### Adjusting strain along [001] under uniaxial stress to set the minimum direct gap of AlIn2SbP2 (Imm2)

The question is at which strain along [001] under uniaxial stress the minimum direct gap of AlIn2SbP2 (Imm2) equals 0.60 eV, to within 0.01 eV. It is answered by r2SCAN calculations carried out in GPAW 26.7.0. Runs are available only at the following settings: -1, 0, +1 and +2 %.

The first run is made at 0 % and gives 0.69 eV. This is above the target. One run does not show in which direction to move, so a second run is made at +2 %. It gives 0.60 eV. The result agrees with the target of 0.60 eV within the tolerance. The search is complete after two runs.